# Crystals that contain lead: selection by band gap

Target: a band gap of 1.655 eV, within 0.100 eV. Candidates: 12 crystals that contain lead. Each is calculated in turn with HSE06, using VASP 6.6.1. All calculations use structures relaxed earlier with PBE. Known beforehand is the mean atomic mass of every candidate:

| candidate | structure | mean atomic mass (u) |
|---|---|---|
| BaTiSnPbO6 | P4_2/mmc | 61 |
| NbInPb2O6 | Amm2 | 72 |
| CdPbTe2 | R-3m | 144 |
| Mg2PbP2 | P-4m2 | 64 |
| Pb5Te4Se | C2/m | 163 |
| Sr6SnPbO2 | Fm-3m | 88 |
| ZrTiPb2O6 | I4mm | 65 |
| La2SnPbO6 | R-3 | 70 |
| SrZrTiPbO6 | Pmm2 | 53 |
| HgPbTeS | P3m1 | 142 |
| Sn3PbTe4 | Pm-3m | 134 |
| Mg2PbSe3 | P-3m1 | 82 |

Earlier results for crystals that contain lead show that those with a higher mean atomic mass mostly have a smaller band gap. This guides the choice.

The search starts with La2SnPbO6, which gives 3.611 eV.

Since the value is too high, the next candidate has a higher mean atomic mass: Sn3PbTe4, with 134 u. Result: 0.391 eV.

The result is below the target. A lower mean atomic mass is needed, so Sr6SnPbO2 (88 u) comes next and gives 0.200 eV.

Against the rule of thumb, the result for Sr6SnPbO2 lies further from the target. Mean atomic mass alone does not decide the outcome, and the search goes on. Since the value is too low, the next candidate has a lower mean atomic mass: NbInPb2O6, with 72 u. Result: 3.948 eV.

A straight line through the last two results puts the target at a mean atomic mass of about 82 u. Of those left, Mg2PbSe3 (82 u) is nearest and gives 1.630 eV.

This matches the target of 1.655 eV, so this crystal is the one sought. The search ends after five runs.